# Looking through crystals that contain barium for a given maximum zone-centre phonon frequency without LO shift

We search 11 crystals that contain barium for a maximum zone-centre phonon frequency without LO shift of 672.39 cm⁻¹, within 30.00 cm⁻¹, calculating one candidate at a time with r2SCAN in the unnamed plane-wave code.

From earlier calculations we already have the mean nearest-neighbour distance of each candidate, and we put them in a table.

| candidate | mean nearest-neighbour distance (Å) |
|---|---|
| BaInBO3F2 (P-62c) | 1.839 |
| BaSr2Zr3O9 (P-3m1) | 2.244 |
| BaTiO3 (R-3) | 2.048 |
| Ba2HfPbO6 (P4/mmm) | 2.271 |
| BaO (NiAs type) | 2.742 |
| Ba2HfTiSe6 (Fm-3m) | 2.757 |
| Ba2H3Se6N (P-62m) | 1.913 |
| Ba3ZrHf2O9 (P-3m1) | 2.263 |
| Ba2TaBiO6 (C2/m) | 2.171 |
| BaTiO3 (R3m) | 2.053 |
| Ba2ZrO4 (I4/mmm) | 2.256 |

Here the mean nearest-neighbour distance helps us. For crystals that contain barium, earlier results show that a larger mean nearest-neighbour distance mostly means a lower maximum zone-centre phonon frequency without LO shift, so we pick candidates accordingly. We start with Ba2H3Se6N, and its maximum zone-centre phonon frequency without LO shift comes out at 2345.19 cm⁻¹. That lands too high. We choose Ba2HfTiSe6, which has a larger mean nearest-neighbour distance of 2.757 Å, and get 271.35 cm⁻¹. Too low. We move to a smaller mean nearest-neighbour distance and take BaO, whose mean nearest-neighbour distance is 2.742 Å. It gives 432.07 cm⁻¹. That lands too low. We choose Ba2HfPbO6, which has a smaller mean nearest-neighbour distance of 2.271 Å, and get 699.14 cm⁻¹. Here we find it: this is the crystal we are after.